Calculations with MACE-MPA-0 in MACE 0.3.16 are used to identify which of 12 crystals of space group P3m1 that contain selenium has a volume per atom of 35.3 Å³, to within 0.5 Å³. They are done one candidate at a time.

For all candidates, the mean atomic mass is known in advance:

| candidate | mean atomic mass (u) |
|---|---|
| Cd3SnSe2S2 | 84.75 |
| GaAuSe2 | 106.16 |
| Zn5SnSe3S3 | 64.89 |
| MgZnCd2Se2S2 | 67.07 |
| Zn5HgSe3S3 | 71.72 |
| Mg4TeSe2S | 51.85 |
| Zn3Te2Se | 88.39 |
| CdPbTeSe | 131.55 |
| CdPbSe2 | 119.39 |
| Zn6TeSe3S2 | 68.41 |
| Cu6Te2Se3S | 75.45 |
| ZnHgTeSe | 118.14 |

For crystals of space group P3m1 that contain selenium, earlier results indicate that a higher mean atomic mass mostly goes with a larger volume per atom, and the choice of candidates is guided by this.

1. Starting with CdPbTeSe, the volume per atom is found to be 38.0 Å³.
2. Too high. We move to a lower mean atomic mass and take ZnHgTeSe, whose mean atomic mass is 118.14 u. The result is 30.2 Å³.
3. From the last two results, a linear estimate places the target near a mean atomic mass of 126.91 u. CdPbSe2, with 119.39 u, is the nearest candidate left and gives 35.0 Å³.

This agrees with the target of 35.3 Å³ within the tolerance, which identifies the crystal sought after three runs.